Using PBE+D3(BJ) in GPAW 26.7.0, we searched for the share of Cl replaced by F that brings the mean nearest-neighbour distance of NaCl (rock salt) to 2.30 Å, with a tolerance of 0.02 Å. Only the settings 0, 25, 50, 75 and 100 % were available for runs, and no values between them have been computed.

Our starting point was 75 %, where the calculation gave 2.48 Å.

That was higher than wanted, but one run could not show which way to go, so we probed at 50 % as well and found 2.59 Å.

Because the last step had led the wrong way, we reversed direction and ran at 100 %, obtaining 2.31 Å.

This lies within the tolerance, so the search ended here after three runs.

To close this part of the report, the table below sets out each run in the order in which it was made.

```
share replaced (%)  mean nearest-neighbour distance (Å)
75                                                 2.48
50                                                 2.59
100                                                2.31
```